The strain along [001] under uniaxial stress at which the transverse strain of MgZnO2 (P4mm) reaches 0.209 %, within 0.040 %, is sought by calculations with rigid-ion Morse in LAMMPS. Runs are restricted to -1.5, -0.75, +0.75 and +1.5 %.

At +0.75 %, a value of -0.200 % is obtained in the first run.

The value obtained so far is too low. Since a crystal that is stretched in one direction usually shrinks across it, -0.75 % was run next, and 0.208 % was obtained.

The result is close enough to 0.209 %, so the search is ended. In total, two runs were made.